Among 13 crystals that contain hafnium, the aim is one with a formation energy of −1.0648 eV/atom, within 0.1000 eV/atom. Candidates are calculated one after another with PBE in VASP 6.6.1. The table gives the known mean atomic mass of each candidate.

```
candidate  structure  mean atomic mass (u)
HfNbW2O8        C2/m                  63.9
Hf10FeSb5       I422                 153.1
Zr2HfSiO8      P-4m2                  43.1
Mg2HfTiO6       Pmm2                  37.1
HfNb4C5         R-3m                  61.0
Sr2HfSnO6       I4/m                  56.8
ZrHfS3O         Immm                  63.6
Hf2TaVSi4       Pmmm                  87.7
ZrHf2WC4        C2/m                  85.0
HfMo5CN5        P3m1                  61.7
Zr2HfN3         Immm                  67.2
Hf5CrIn2      I4/mcm                 146.8
HfSi4GeN8        I-4                  34.0
```

For crystals that contain hafnium, earlier results show a higher formation energy mostly in those with a higher mean atomic mass. The search follows this.

I started with HfNbW2O8. Its formation energy comes out as −2.3287 eV/atom. Since the value is too low, the next choice is Hf2TaVSi4, whose mean atomic mass is higher at 87.7 u. The result is −0.3117 eV/atom. A straight line through the last two results puts the target at a mean atomic mass of about 78.8 u. Of those left, ZrHf2WC4 comes nearest (85.0 u), and it gives −0.7390 eV/atom. Above the target. Zr2HfN3 has a lower mean atomic mass, 67.2 u, and gives −1.7662 eV/atom. The search is finished without a match. Going by the results so far and the rule that guided the search, the mean atomic mass of the wanted crystal should lie between 67.2 u and 85.0 u, and none of the untried candidates lies in that range. The closest result was that of ZrHf2WC4, at −0.7390 eV/atom. This took four runs in total.